Adjusting the biaxial strain in the (0001) plane to reach a target volume per atom in GaIn3Se2S2 (P3m1)

For GaIn3Se2S2 (P3m1), a volume per atom of 26.2 Å³ is wanted, with a tolerance of 0.1 Å³. The biaxial strain in the (0001) plane is changed from run to run, and the volume per atom is calculated each time with LDA in SIESTA. For this question, the settings at which runs can be carried out are -1.5, 0, +1.5 and +3 %, and no others.

The search is started at -1.5 %, where 24.9 Å³ is obtained.

So far the result is too low. It is known that stretching a crystal usually gives it more volume. Accordingly, +1.5 % is tried next, and 25.8 Å³ is obtained.

By a linear estimate through the last two points, about +2.8 % would be needed. The run is therefore made at +3 %, the nearest available setting, and gives 26.3 Å³.

The required accuracy has been reached, and the search is finished with three runs.